**Tuning the density of Pt2Si (I4/mmm) through the biaxial strain in the (100) plane**

This section searches for the biaxial strain in the (100) plane at which Pt2Si (I4/mmm) has a density of 14.591 g/cm³, within 0.020 g/cm³. The runs use r2SCAN in VASP 6.6.1. No values are stored for settings other than 0, +1.2, +2.4 and +3.6 %.

A first calculation at 0 % yields 14.955 g/cm³. So far the result is too high, and stretching a crystal usually lowers its density. This points to +2.4 % as the next setting. It gives 14.688 g/cm³. A straight line through the last two runs reaches the target at about +3.3 %. The nearest available setting is +3.6 %, which gives 14.580 g/cm³. That result is close enough to 14.591 g/cm³, and the search stops after three runs.

The table below lists every run described above, in the order in which they were made.

```
strain (%)  density (g/cm³)
0                    14.955
2.4                  14.688
3.6                  14.580
```